The aim of this search is the biaxial strain in the (001) plane that brings the volume per atom of ZrTi2N3 (I4/mmm) to 10.17 Å³ within 0.03 Å³. All runs use r2SCAN in the unnamed code. Runs are possible only at -2, -1, 0, +1 and +2 %, so the answer has to come from these settings.

I started at 0 %, which gives 10.49 Å³.

The value so far was too high. Since stretching a crystal usually gives it more volume, I moved to -2 %, on the side this points to, and obtained 10.18 Å³. That is close enough to the target of 10.17 Å³, and the search ends here.